I am searching for the strain along [100] under uniaxial stress that brings the minimum direct gap of Ba2In2O5 (Ima2) to 0.89 eV, within 0.01 eV. Each run is a PBEsol calculation in VASP. Runs are possible at -2, -1, 0, +1 and +2 % and at no other setting.

Run 1 at 0 %: 0.98 eV. The value is above the target. To find out which way to move, I ran -2 %, which gives 1.06 eV.

A straight line through the last two runs reaches the target at about +2.2 %. The nearest setting available is +2 %, which gives 0.89 eV. +2 % gives 0.89 eV and meets the target of 0.89 eV. Total: three runs.

Here are all the runs described above, in the order I made them.

\begin{tabular}{lr}
\hline
strain (\%) & minimum direct gap (eV) \\
\hline
0 & 0.98 \\
-2 & 1.06 \\
2 & 0.89 \\
\hline
\end{tabular}